The search ran over 11 crystals of 5 elements, looking for a band gap of 2.57 eV within 0.10 eV. Candidates were calculated one after another with PBEsol in GPAW.

For every candidate the mean atomic mass was on hand from the start, listed in the table below.

| candidate | mean atomic mass (u) |
|---|---|
| Mg3ZnSi2Sn2O12 (R3) | 31 |
| Cs2CdPbBr3Cl3 (R3m) | 93 |
| In12BiSb4AsP6 (Cm) | 97 |
| LaScAlBiO6 (P4/n) | 52 |
| ZrHf2Ti3Al2Ni (Pm) | 78 |
| Cs2AlInBr2Cl4 (I4/mmm) | 71 |
| LuScAlInO6 (R3) | 46 |
| Si2SnPbAs2P2 (Cm) | 74 |
| KCaZrTaO6 (F-43m) | 45 |
| SrHfTiPbO6 (F-43m) | 62 |
| Zr4HfPd2WSi8 (Cm) | 73 |

We relied on a trend from earlier results for crystals of 5 elements: a higher mean atomic mass mostly came with a smaller band gap.

We started with In12BiSb4AsP6, which gave 0.00 eV.

That was too low, so the next crystal had a lower mean atomic mass. It was SrHfTiPbO6, with 62 u, and it gave 2.59 eV.

That result met the target, and we were done after two runs.